Target volume per atom of Ta2O5 (Cmmm) by varying the biaxial strain in the (001) plane

Using UPET 0.3.1 and PET-MAD-S 1.6, we sought the biaxial strain in the (001) plane at which the volume per atom of Ta2O5 (Cmmm) comes to 14.158 Å³, with a tolerance of 0.060 Å³. The possible settings are 0, +1.5, +3 and +4.5 %, and no others.

Starting at 0 %, we obtain 13.785 Å³. So far the result is too low, and stretching a crystal usually gives it more volume. The search therefore moves to +3 %, with 14.583 Å³. A linear estimate from the last two runs puts the target at about +1.4 %, so we run the closest setting, +1.5 %, and get 14.181 Å³. That matches 14.158 Å³ within tolerance, so the search stops here, after three runs.

Every run, listed in the order it was made:

```
strain (%)  volume per atom (Å³)
0                         13.785
3                         14.583
1.5                       14.181
```